The task was to find which of 11 crystals of space group Ima2 has a band gap of 3.9 eV, within 0.1 eV. The band gap was calculated for one candidate at a time with PBE in GPAW 26.7.0.

The mean atomic mass was known for each candidate in advance:

\begin{tabular}{lr}
\hline
candidate & mean atomic mass (u) \\
\hline
K2Zn3P2Br2 & 55.12 \\
Mo2TeS3 & 69.28 \\
ZnCdTeSe & 96.09 \\
Ba2ZnBiAs & 124.79 \\
K2Zn3P2I2 & 65.56 \\
ZnSnN2 & 53.03 \\
AlCuPt & 95.20 \\
SiGeO4 & 27.45 \\
CsNaGeAs2 & 75.67 \\
K2Zn3P2Cl2 & 45.24 \\
Zn2GeSnO6 & 41.81 \\
\hline
\end{tabular}

For crystals of space group Ima2, earlier results indicated that the band gap was mostly smaller where the mean atomic mass was higher. The search made use of this.

Run one was done for Ba2ZnBiAs and gave 0.4 eV.

With the result too low, the search moved to a lower mean atomic mass: K2Zn3P2Cl2 (45.24 u), which gave 2.1 eV.

Since the value fell short of the target, SiGeO4 was chosen for its lower mean atomic mass of 27.45 u. The result was 3.9 eV.

The result met the target of 3.9 eV within the tolerance, so this was the crystal being sought.